For GeSnO2 (P4/nmm), we look for the biaxial strain in the (001) plane at which the band gap comes to 1.17 eV within 0.01 eV. All runs use rev-vdW-DF2 and are done in CP2K. Runs can be done at -0.8, 0, +0.8 and +1.6 %, but not at any setting in between or beyond.

At 0 %, the first result is 1.08 eV. Since the result is too low and the direction is not yet known, we make a second run at +1.6 %. The result is 1.24 eV.

Drawing a straight line through the last two points puts the target near +0.90 %, so we run at +0.8 %, the closest setting available, and get 1.16 eV. This lies within the tolerance, and we stop here after three runs.